**Search among crystals of space group Imm2 for a crystal with a given maximum zone-centre phonon frequency without LO shift**

Which of 11 crystals of space group Imm2 has a maximum zone-centre phonon frequency without LO shift of 184 cm⁻¹ within 20 cm⁻¹? The maximum zone-centre phonon frequency without LO shift is calculated with PBEsol in the unnamed plane-wave code, one candidate at a time.

From earlier calculations, the candidates have the following bulk moduli.

| candidate | bulk modulus (GPa) |
|---|---|
| TaNbBi2 | 124.60 |
| HfAu7Pt | 176.25 |
| GaIn4Sb2P3 | 57.17 |
| SiGeSnPbO8 | 206.27 |
| Ga3As2P | 74.18 |
| Ga3AsP2 | 79.51 |
| Ga2In3P5 | 72.97 |
| Al3AsP2 | 81.85 |
| Nb2AsP | 189.50 |
| AlGa2N3 | 192.64 |
| GaIn2Bi3 | 37.63 |

For crystals of space group Imm2, earlier results indicate that the maximum zone-centre phonon frequency without LO shift is mostly higher where the bulk modulus is higher. This guides the choice.

1. The search begins with Nb2AsP, with a maximum zone-centre phonon frequency without LO shift of 377 cm⁻¹.
2. Too high. The next candidate has a lower bulk modulus: TaNbBi2, at 124.60 GPa, gives 214 cm⁻¹.
3. This is too high, so a crystal with a lower bulk modulus follows: Al3AsP2 (81.85 GPa), which gives 431 cm⁻¹.
4. Against the rule of thumb, Al3AsP2 moved the result away from the target. The bulk modulus is evidently not the only factor, and the search goes on. A lower bulk modulus should lower the result, so GaIn4Sb2P3 (57.17 GPa) is calculated next, giving 306 cm⁻¹.
5. Since the result is too high, we turn to a lower bulk modulus and take GaIn2Bi3 (37.63 GPa). It gives 170 cm⁻¹.

This result is within tolerance of the target, so this is the crystal sought.